The aim is a lattice parameter a of 4.460 Å for TaC (rock salt), within 0.002 Å. The pressure required is searched for with PBE in ABINIT. Calculations are available for 0, 2, 4, 6 and 8 GPa only.

Starting at 0 GPa, a value of 4.476 Å is obtained. So far the value is too high. 2 GPa is tried next, since pressure usually shortens the lattice parameters. It gives 4.467 Å. The target is estimated at about 3.6 GPa by a straight line through the last two points. A run at 4 GPa, the nearest available setting, gives 4.459 Å. This is within the tolerance, and the search is ended.

Each run described above is listed in the table, in order of execution.

\begin{tabular}{lr}
\hline
pressure (GPa) & a (Å) \\
\hline
0 & 4.476 \\
2 & 4.467 \\
4 & 4.459 \\
\hline
\end{tabular}